To establish the biaxial strain in the (001) plane that gives TaNbO5 (Cm) a minimum direct gap of 5.557 eV (tolerance 0.010 eV), a series of GLLB-SC calculations was performed with GPAW 26.7.0. The structures were not relaxed in this step but had already been optimised with r2SCAN. Runs are available at -2.25, -1.5, -0.75 and 0 % and at no other settings.

At 0 %, the initial run gave a value of 5.312 eV. An extreme setting was used for the first run, and its value fell short of the target. The remaining candidates therefore all lay to one side of it. Moving to −1.5 % gave 5.495 eV. From a linear estimate through the last two runs, the target should be reached at roughly −2.01 %. At −2.25 %, the closest accessible setting, the value was 5.564 eV. With this value inside the tolerance, the search was concluded.

The table below lists all runs described above in the order in which they were carried out.

| strain (%) | minimum direct gap (eV) |
|---|---|
| 0 | 5.312 |
| −1.5 | 5.495 |
| −2.25 | 5.564 |